The pressure at which the c-axis Drude plasma energy of Pt2Si (I4/mmm) reaches 9.25 eV, within 0.01 eV, is sought by calculations with PBEsol in VASP. No settings other than 0, 1.5, 3 and 6 GPa can be used for runs.

The initial calculation is performed at 0 GPa and yields 9.14 eV.

The first run was made at one end of the available settings, and its value was too low. Only settings on one side remain, so 1.5 GPa was run next. It gave 9.18 eV.

A linear estimate from the last two runs places the target at about 4.1 GPa. The run is made at 3 GPa, the nearest available setting, and gives 9.21 eV.

A straight line through the last two runs reaches the target at about 5.0 GPa. The nearest available setting, 6 GPa, gives 9.25 eV.

The tolerance is met, and the search is concluded after four runs.